The question: at which share of Nb replaced by Ta does the lattice parameter c of NbGaO4 (I-4m2) reach 10.139 Å, within 0.003 Å? Calculations with MACE-MPA-0 in MACE 0.3.16 answer it. Runs are available only at 0, 25, 50, 75 and 100 %.

At 50 %, the first run yields 10.114 Å. This value is too low. One run does not show which way to go. So a second run is made at 75 %, and it gives 10.099 Å. Fitting a straight line to the last two runs gives about 8 %. So the next run is at 0 %. It gives 10.140 Å. This falls within the tolerance. No further runs are needed.